### Selecting from crystals of four elements by density

The question here is which of 13 crystals of four elements has a density of 6.34 g/cm³, within 0.20 g/cm³. The density was calculated with RPBE in SIESTA, for one candidate at a time. We list below the mean atomic mass of all candidates, which is known beforehand.

```
candidate,structure,mean atomic mass (u)
Al2GaP2N,P3m1,33.27
TaPb2BiS6,C2/m,99.67
SrCaAl4Si4,P2/m,34.80
LaSc2BiO6,R32,53.38
TiMoSi3Ge,C2,50.12
Pd3BiSbSe2,C2/m,115.42
Cs2NaLaCl6,Fm-3m,64.04
Sr2TiNbO6,P4/mmm,41.20
Sc4ZnCdO8,F-43m,34.69
Si2Ge4SnPb,Cm,84.07
Ba2HfTiO6,Fm-3m,59.70
Pd6Bi3SbSe4,Cm,121.65
TiCdSO2,P4/mmm,44.87
```

For crystals of four elements, earlier results indicate that the density is mostly higher where the mean atomic mass is higher. The choice of candidates follows this trend.

1. Starting with Ba2HfTiO6, we obtain a density of 6.96 g/cm³.
2. Since the result is too high, we moved to a lower mean atomic mass and calculated TiMoSi3Ge (50.12 u), obtaining 5.68 g/cm³.
3. The linear estimate based on the last two results is a mean atomic mass of about 55.06 u. We therefore calculated LaSc2BiO6, whose mean atomic mass of 53.38 u is the closest among those left, and obtained 6.39 g/cm³.

The search is complete: this is the crystal being looked for.